You vary the biaxial strain in the (0001) plane for Al2GaInO6 (R3) until its mean nearest-neighbour distance comes to 1.9434 Å within 0.0020 Å. The calculations run in Quantum ESPRESSO with PBE. Only the settings -1.2, 0, +1.2 and +2.4 % are available for runs.

A first calculation at 0 % gives 1.9296 Å. So far the result is too low. We know that stretching a crystal usually moves its atoms apart. This tells us which side to search, and the next run uses +2.4 %, which gives 1.9590 Å. From a linear estimate, the target lies at about +1.1 %. You run the nearest setting, +1.2 %, which gives 1.9439 Å. With this result the search is complete.